Take LaYO3 (P3m1). We change its pressure until the minimum direct gap is 6.060 eV, within 0.005 eV. The calculations are G0W0@PBE, done in VASP. The structures were relaxed beforehand. That was done with PBEsol. The catch is that runs exist for 0, 2.5, 5, 7.5 and 10 GPa and for nothing in between.

At 0 GPa, the first run gives 6.102 eV. With the extreme setting yielding an excessive value in the first run, the remaining candidates all lie on a single side. The subsequent calculation at 2.5 GPa returns 6.081 eV.

From a straight line through the last two runs, the target sits at roughly 5.0 GPa. Running at 5 GPa, the closest option, gives 6.057 eV. This meets the target 6.060 eV within the tolerance. No more runs are needed.